### Screening crystals that contain sulfur for a specified mean nearest-neighbour distance

The task is to find, among 10 crystals that contain sulfur, a crystal with a mean nearest-neighbour distance of 2.3823 Å within 0.0200 Å. We use PET-MAD-S 1.6 in UPET and treat the candidates one by one.

We know the mean atomic mass of all candidates in advance, as the table below shows.

```json
[
  {"candidate": "Al4Se2SI", "structure": "Cm", "mean atomic mass (u)": 53.1},
  {"candidate": "Cd5Te4S", "structure": "R3m", "mean atomic mass (u)": 110.5},
  {"candidate": "Zn4TeSe2S", "structure": "Pmm2", "mean atomic mass (u)": 72.4},
  {"candidate": "ZnPb2SeS2", "structure": "P3m1", "mean atomic mass (u)": 103.8},
  {"candidate": "Sn2SeS", "structure": "P4/nmm", "mean atomic mass (u)": 87.1},
  {"candidate": "Na2Bi2Se3S", "structure": "Imm2", "mean atomic mass (u)": 91.6},
  {"candidate": "ZnCd3S4", "structure": "Cm", "mean atomic mass (u)": 66.4},
  {"candidate": "Zn2SeS", "structure": "Cm", "mean atomic mass (u)": 60.4},
  {"candidate": "CdCu2SnSe2S2", "structure": "Pc", "mean atomic mass (u)": 72.5},
  {"candidate": "Li2WGeS6", "structure": "R3", "mean atomic mass (u)": 46.3}
]
```

Within crystals that contain sulfur, a crystal with a higher mean atomic mass mostly also has a larger mean nearest-neighbour distance, according to earlier results. The choice of the next candidate rests on this.

We take ZnPb2SeS2 first and obtain a mean nearest-neighbour distance of 2.7514 Å. This result is too high, so we turn to a crystal with a lower mean atomic mass: Zn2SeS, whose mean atomic mass is 60.4 u. It gives 2.3671 Å. Here the result agrees with the target of 2.3823 Å, which identifies this crystal as the one sought.